The search looks for the strain along [100] under uniaxial stress that brings the band gap of V2MoO8 (Cmm2) to 0.822 eV within 0.007 eV, using PBEsol+U calculations in SIESTA. Runs are possible only at -1.5, -0.75, 0, +0.75 and +1.5 %.

Starting at 0 %, the result is 0.730 eV. To find the direction from a result that is too low, a second run is made at −1.5 %, giving 0.819 eV. The run at −1.5 % gives 0.819 eV, which meets the target of 0.822 eV. The search took two runs.